One candidate at a time, calculations with r2SCAN in VASP 6.6.1 determine the minimum direct gap until one of 11 crystals of space group C2/m gives 1.01 eV within 0.10 eV. The calculations use crystal structures relaxed beforehand with another method, r2SCAN+D3(BJ). The candidates and their known mean atomic masses are as follows.

```
candidate	mean atomic mass (u)
GeSn2Se6	87
AsPTe3	98
ZrMo2O8	37
Bi2Sb4Te3Se6	117
GaSe	74
AlSe	53
SnH4N2F2	21
ZrHf4Se10	106
InSe	97
TiSn2S6	53
WMoSe4	99
```

Among crystals of space group C2/m, a higher mean atomic mass mostly goes with a smaller minimum direct gap, according to earlier results. The search uses this to choose candidates.

The first candidate is InSe. Its minimum direct gap is 1.62 eV.

The result exceeds the target. The search moves to a higher mean atomic mass and takes Bi2Sb4Te3Se6 (117 u), which gives 0.63 eV.

By a linear estimate, the target corresponds to a mean atomic mass of about 109 u. Of the candidates left, ZrHf4Se10 with 106 u comes closest and returns 1.11 eV.

With this match, the search concludes after three runs.